Formation energy of crystals that contain vanadium: search for a set value

We seek, among 12 crystals that contain vanadium, one whose formation energy is -1.982 eV/atom within 0.060 eV/atom, calculating the formation energy of one candidate at a time with PBE+D3(BJ) in the unnamed code.

Mean nearest-neighbour distance of the candidates, from earlier calculations:

| candidate | structure | mean nearest-neighbour distance (Å) |
|---|---|---|
| VMoS4 | P-3m1 | 2.3692 |
| V3ReS8 | Pmm2 | 2.3386 |
| VCoSe2S2 | P-6m2 | 2.3553 |
| VW3S8 | Pmm2 | 2.3809 |
| VSnTe4 | P3m1 | 2.8324 |
| V2Mo2O11 | R-3m | 1.7736 |
| VMoSeS3 | P3m1 | 2.3895 |
| ScVSe2S2 | P3m1 | 2.4866 |
| HfVS4 | P2/m | 2.4121 |
| VPtSe4 | P-3m1 | 2.5123 |
| VMo2SnS8 | P-6m2 | 2.4357 |
| VWMo2O8 | Cm | 1.9999 |

Earlier results for crystals that contain vanadium show that those with a larger mean nearest-neighbour distance mostly have a higher formation energy. This guides the choice among the candidates.

First, HfVS4. Result: -1.264 eV/atom. Too high. Next candidate, smaller in mean nearest-neighbour distance: VWMo2O8 (1.9999 Å), with -1.937 eV/atom. The result matches the target -1.982 eV/atom, so this is the crystal looked for. The search stops after two runs.